## Determining the biaxial strain in the (001) plane that yields a target band gap in LiAg3O2 (Ibam)

At which biaxial strain in the (001) plane does the band gap of LiAg3O2 (Ibam) come to 0.73 eV, within a tolerance of 0.01 eV? Calculations with PBE, carried out in VASP, are used to answer this. Runs were possible at -1, 0, +1 and +2 % only, and the discussion below is confined to these settings.

As a starting point, the calculation at 0 % gives 0.76 eV.

The result is too high. Since one run alone does not indicate the direction in which to proceed, a further calculation follows at +2 %, which yields 0.70 eV.

Drawing a straight line through the two most recent results, the target would be met at approximately +1.0 %. The calculation is therefore made at +1 %, the nearest available setting, and gives 0.73 eV.

With this result, the target of 0.73 eV is met within the tolerance, and the search concludes after three runs.